# Exercise: the biaxial strain in the (001) plane that gives HfO2 (P2_1/c) a chosen density

Problem: for HfO2 (P2_1/c), which biaxial strain in the (001) plane brings the density to 9.81 g/cm³ within 0.03 g/cm³? Each trial is a PET-OMat-S calculation in UPET 0.3.1. Runs are possible only at -3, -1.5, 0, +1.5 and +3 %.

A first run at 0 % yields 9.98 g/cm³. Because stretching a crystal usually lowers its density, a result that is too high calls for +1.5 % next. It gives 9.82 g/cm³. This lies within the tolerance, so the search ends after two runs.